Which of 12 crystals that contain calcium has a shear modulus of 43.1 GPa, within 2.0 GPa? To find out, I calculated the shear modulus for one candidate at a time. I used MACE-MPA-0 in MACE 0.3.16.

For each candidate, the formation energy is already known from earlier work. The table shows these values.

| candidate | formation energy (eV/atom) |
|---|---|
| SrCaRu2O6 (P4/mmm) | -1.846 |
| Ca2HfRuO6 (C2/m) | -2.729 |
| CaMgS2 (R-3m) | -1.775 |
| SrCaBr4 (R-3m) | -2.209 |
| CaTi2PbO6 (Pmm2) | -2.885 |
| Ca3Zn2O5 (R-3m) | -2.396 |
| Ca3TiO5 (I4/mcm) | -3.085 |
| CaLaMg4 (F-43m) | -0.110 |
| CaZn4Cu (Cmmm) | -0.232 |
| CaHf2PbO6 (P4/mmm) | -3.051 |
| CaC2 (I4/mmm) | -0.078 |
| Ca2AlRuO6 (Fm-3m) | -2.419 |

Earlier results for crystals that contain calcium show a trend. Those with a higher formation energy mostly have a lower shear modulus. We use this to guide the choice.

First, SrCaRu2O6 is calculated. The result is 48.4 GPa.

The last result is above the target. So I looked for a higher formation energy. CaMgS2 has a formation energy of -1.775 eV/atom and gives 42.1 GPa.

This crystal meets the target. No further candidates need to be checked.